Which of 12 crystals of space group P4/mmm has a minimum direct gap of 3.389 eV, within 0.100 eV? Candidates are calculated one at a time with PBE in VASP.

Earlier calculations give the formation energy of each candidate:

```
candidate   formation energy (eV/atom)
KYHf2O6                          -3.20
SiPbB12                           0.29
AlBBi2O6                         -1.52
Ba2SrZr3O9                       -3.29
KTi2BiO6                         -2.40
GePbB12                           0.21
SnPbB12                           0.14
Ag2BrCl                          -0.25
Ba2TaInO6                        -2.61
RbLaHf2O6                        -3.28
ZrSiGe2O6                        -1.84
HfAl2SnO6                        -2.45
```

Within crystals of space group P4/mmm, candidates with a higher formation energy have mostly shown a smaller minimum direct gap in earlier results, which directs the selection. Run 1: ZrSiGe2O6, giving 1.286 eV. To raise the result, RbLaHf2O6 is tried, with a lower formation energy of -3.28 eV/atom. It gives 3.617 eV. The linear estimate from the last two results is a formation energy of about -3.14 eV/atom. The closest candidate left is KYHf2O6, at -3.20 eV/atom, which gives 3.410 eV. This crystal is the match, found after three runs.